The question was which strain along [001] under uniaxial stress brings the band gap of ScAlN2 (C2/m) to 0.58 eV, give or take 0.01 eV. I answered it with PBE runs in FLEUR. The structures were relaxed with PBEsol before these calculations. Keep in mind that the settings are limited to -3, -2, -1 and 0 %.

The first run, at −2 %, gave 0.64 eV.

The value was too high. With one point I didn't know the direction, so I tried −3 %. That gave 0.58 eV.

This lies within the tolerance of the target. The search took two runs.